We seek the strain along [11-20] under uniaxial stress at which BN (P6_3/mmc) has a band gap of 4.86 eV. A deviation of 0.01 eV is accepted. The band gap is calculated with HSE06@PBE, using GPAW 26.7.0. A prior relaxation with rev-vdW-DF2 provided the crystal structures. The choice of setting is limited. A run can be made at -2, -1, 0, +1 and +2 % only.

A first calculation at +1 % yields 4.78 eV. The result lies too low. A single run cannot tell us the direction. A second run at 0 % gives 4.82 eV. Drawing a straight line through the last two points, we expect the target near -1.0 %. The run at -1 %, the nearest setting, gives 4.84 eV. On a linear estimate, the target lies at about -2.0 %. The nearest setting we can use is -2 %. There the value is 4.86 eV. This is within the tolerance. No further run is needed.